**V2Te3 (R-3): volume per atom controlled by share of V replaced by Cr**

Question: at which share of V replaced by Cr does the volume per atom of V2Te3 (R-3) reach 25.058 Å³, within 0.020 Å³? Calculations with PBE in VASP 6.6.1 answer it. Only the settings 0, 25, 50, 75 and 100 % are available for runs.

Starting at 0 %, the result is 24.992 Å³. An extreme setting was tried first, and its value is too low. The search therefore moves to the remaining side, starting with 25 %, which yields 25.060 Å³. The target 25.058 Å³ is met within the tolerance, and the search ends.